**Band gap across crystals that contain cadmium: locating a wanted value**

This search goes through 11 crystals that contain cadmium to find one whose band gap is 3.6 eV, within 0.1 eV. Candidates are run one at a time with r2SCAN in VASP.

Earlier calculations have already provided the formation energy of these candidates. They are listed here.

| candidate | structure | formation energy (eV/atom) |
|---|---|---|
| HfCdO3 | R-3 | -2.8397 |
| BeCd5SeS5 | Cm | -0.7985 |
| LiCd3 | P6_3/mmc | -0.1981 |
| Cd2SeS | P-6m2 | -0.6294 |
| Li2Ta2CdO7 | I4/mmm | -2.6105 |
| MgCdHg2Se4 | Pmm2 | -0.6656 |
| NaCdBO3 | C2/c | -2.0151 |
| Cd2TeS | P4/mmm | -0.4537 |
| Zn2Cd3HgSe6 | Cm | -0.6758 |
| CdHgS2 | P-4m2 | -0.4915 |
| Cd2TeSe | P4/nmm | -0.4976 |

For crystals that contain cadmium, earlier results suggest that the band gap is mostly smaller when the formation energy is higher. The choice of candidates follows this trend.

For the first candidate, Cd2TeS, the calculation gives 0.0 eV. Too low, so we choose a lower formation energy. The next candidate is HfCdO3 (-2.8397 eV/atom), which gives 3.6 eV. This is the crystal the search was looking for.